A target minimum direct gap among crystals that contain selenium

We search 10 crystals that contain selenium for a minimum direct gap of 0.34 eV within 0.02 eV, calculating each candidate separately with rev-vdW-DF2 in VASP 6.6.1. Each candidate already has a formation energy from earlier calculations. The table collects these values.

```
candidate	formation energy (eV/atom)
Hf2Se3S (Cm)	-1.44
Ni2P2Se3S3 (R3)	-0.23
Ga5In3Se6S2 (P3m1)	-0.55
Ge3PbSe2S2 (Imm2)	-0.34
WMo3Te3Se5 (P3m1)	-0.46
ScSbTeSe2 (P2/m)	-0.84
CrSe2 (P6_3/mmc)	-0.49
Sc3BiTe4Se2 (R3m)	-1.08
Bi2Sb2Te5Se (Pm)	-0.20
Pb2TeSe (Pmn2_1)	-0.46
```

The search draws on a trend from earlier results: crystals that contain selenium with a higher formation energy mostly have a smaller minimum direct gap.

1. We start with Hf2Se3S, whose minimum direct gap comes out as 0.45 eV.
2. Too high, so we choose ScSbTeSe2, whose formation energy is higher at -0.84 eV/atom. Its result is 0.90 eV.
3. The rule of thumb fails for ScSbTeSe2, whose result moves away from the target. Other factors besides the formation energy matter. To bring the value down, the next candidate is Ni2P2Se3S3, with a higher formation energy of -0.23 eV/atom. It gives 0.35 eV.

The result falls within the tolerance of the target, so this crystal is the one sought, found after three runs.